Here we look for a crystal with a bulk modulus of 56.62 GPa, within 1.00 GPa, among 14 crystals of space group R3m that contain selenium. One candidate at a time is calculated with PBEsol using the unnamed plane-wave code.

From earlier calculations we already know the volume per atom of each candidate. The table lists them.

```json
[
  {"candidate": "Sn4TeSeS6", "volume per atom (Å³)": 24.76},
  {"candidate": "Mg2Be2TeSe3", "volume per atom (Å³)": 22.74},
  {"candidate": "PtSn3SeS7", "volume per atom (Å³)": 23.01},
  {"candidate": "MgBe3SeS3", "volume per atom (Å³)": 16.69},
  {"candidate": "ZnSe", "volume per atom (Å³)": 22.36},
  {"candidate": "Cd5TeSeS3", "volume per atom (Å³)": 27.10},
  {"candidate": "Be4CdSe2S3", "volume per atom (Å³)": 17.12},
  {"candidate": "ZnCd3SeS3", "volume per atom (Å³)": 24.01},
  {"candidate": "GeSnSeS", "volume per atom (Å³)": 22.81},
  {"candidate": "Zn4CdTeSe4", "volume per atom (Å³)": 24.47},
  {"candidate": "Cd3HgSe3S", "volume per atom (Å³)": 27.40},
  {"candidate": "CdPbTeSe", "volume per atom (Å³)": 27.58},
  {"candidate": "Hg5TeSeS3", "volume per atom (Å³)": 27.75},
  {"candidate": "Zn5TeSeS3", "volume per atom (Å³)": 21.47}
]
```

For crystals of space group R3m that contain selenium, earlier results show a common pattern: when the volume per atom is larger, the bulk modulus is mostly lower. Let's use that to pick candidates. Starting with ZnCd3SeS3, the calculation yields 62.49 GPa. Because the result is too high, we choose Sn4TeSeS6, whose volume per atom of 24.76 Å³ is larger. Its result is 38.55 GPa. Using a straight line through the two latest results, the estimate is a volume per atom of about 24.19 Å³. Of the candidates left, Zn4CdTeSe4 (24.47 Å³) is closest, and its result is 57.29 GPa. Here we have found the crystal we wanted, after three runs.